The task is to find which of 12 crystals that contain scandium has a bulk modulus of 106 GPa, within 4 GPa. For this, the bulk modulus of one candidate after another is calculated with PBEsol, using Quantum ESPRESSO 7.5. The volume per atom of each candidate is known from earlier calculations and is listed in the following table.

```
candidate     structure  volume per atom (Å³)
MgScB4             Pmmm                 9.628
BaScGeH           P-6m2                21.948
Y2ScGaN4            R3m                12.256
ScS           rock salt                17.006
ScNiP      half-Heusler                14.737
YSc2InN4           R-3m                12.259
YSc2InN4         P4/mmm                12.401
ScAl2GaN4           I-4                11.585
ScCu          CsCl type                16.424
ScAlGa2O6            R3                 9.840
ScAl2InN4           R3m                10.090
Y2ScAlO6            R-3                11.237
```

The choice of candidates can be guided by earlier results for crystals that contain scandium. In those, the bulk modulus was mostly lower when the volume per atom was larger.

The first candidate is ScNiP, for which a bulk modulus of 143 GPa is obtained.

A larger volume per atom should bring the value down, so ScS is chosen, with 17.006 Å³. Its result is 111 GPa.

This result is too high, so a crystal with a larger volume per atom is chosen next: BaScGeH, whose volume per atom is 21.948 Å³. It gives 50 GPa.

Here a search is seen to end without a result. The guiding rule and the values obtained so far suggest that the wanted volume per atom lies between 17.006 Å³ and 21.948 Å³. However, no remaining candidate has a volume per atom in this window, so no further run is made. The closest value, 111 GPa, belongs to ScS.